# Work function of InPd (CsCl type) tuned by thickness of a film with (110) faces

Aim of this series: the thickness of a film with (110) faces giving InPd (CsCl type) a work function of 4.570 eV within 0.005 eV, found from runs with PBEsol in VASP 6.6.1. Runs were possible only at 6.9, 9.2, 11.5 and 13.8 Å.

Started at 13.8 Å. Result: 4.620 eV.

The first run had used a setting at one end of the range, and its result was too high. Only settings on one side were left, so 11.5 Å came next. It gave 4.601 eV.

The last step went the right way but not far enough, so the next run was at 6.9 Å, further on. It gave 4.511 eV.

The results at 6.9 Å and 11.5 Å lay on either side of the target. A run at 9.2 Å, between the two, gave 4.571 eV.

This result was close enough to the target of 4.570 eV, within the tolerance, and the search was finished.

Each run described above is listed here in the order it was done.

\begin{tabular}{lr}
\hline
thickness (Å) & work function (eV) \\
\hline
13.8 & 4.620 \\
11.5 & 4.601 \\
6.9 & 4.511 \\
9.2 & 4.571 \\
\hline
\end{tabular}